At which strain along [001] under uniaxial stress does the volume per atom of Nb2AsP (Cm) reach 16.95 Å³, within 0.01 Å³? To answer this, calculations with PET-OMat-S in UPET 0.3.1 are run at several settings. The calculations, however, can only be carried out at -2, -1, 0, +1 and +2 %, and at no other settings.

The search opens with a run at 0 %, and the result is 17.01 Å³. The result up to this point is too high. It is known that stretching a crystal usually gives it more volume, so the setting has to be shifted accordingly, and with -2 % the calculation gives 16.90 Å³. Drawing a straight line through the two latest results, we expect the target near -1.1 %. We therefore run at -1 %, the closest setting available, and obtain 16.95 Å³. Since this is within the tolerance, no further runs are needed, and the search ends after three runs.